Our task is to find, among 14 films with (11-20) faces, a crystal whose net spin moment per atom is 0.867 μB, within 0.050 μB. Each candidate is calculated in turn with PBE, using GPAW.

Earlier calculations have already provided the mean nearest-neighbour distance for all candidates. They are collected in the following table.

| candidate | crystal structure | film | mean nearest-neighbour distance (Å) |
|---|---|---|---|
| CoCu(11-20) | WC type | 3.7 Å | 2.357 |
| CrSb(11-20) | NiAs type | 8.0 Å | 2.691 |
| Cr2W3N5(11-20) | – | 7 Å, Cr at the surface | 2.098 |
| CrTe(11-20) | NiAs type | 6.2 Å | 2.748 |
| CoRh(11-20) | WC type | 5.3 Å | 2.472 |
| TiInAs2(11-20) | P3m1 | 6.3 Å | 2.552 |
| Mn2BiSb(11-20) | P-6m2 | 8.4 Å | 2.738 |
| MnZnSO(11-20) | P3m1 | 5.5 Å | 2.036 |
| NaCr2CuSe4(11-20) | – | 8 Å, Cu at the surface | 2.422 |
| LiCrSeS(11-20) | R3m | 5.4 Å | 2.380 |
| CrAgSe2(11-20) | R3m | 7.5 Å | 2.478 |
| MnNiGe(11-20) | P6_3/mmc | 8.2 Å | 2.442 |
| MnBi(11-20) | NiAs type | 4.3 Å | 2.757 |
| TaFeN2(11-20) | P-6m2 | 5.9 Å | 1.966 |

Earlier results for films with (11-20) faces show that those with a larger mean nearest-neighbour distance mostly have a larger net spin moment per atom. We use this to guide the choice.

The first candidate is MnNiGe(11-20), and its net spin moment per atom comes out as 1.097 μB.

The result is above the target. We therefore try CoCu(11-20), with a smaller mean nearest-neighbour distance of 2.357 Å, and obtain 0.901 μB.

The search is finished, since this crystal comes close enough to 0.867 μB. It took two runs.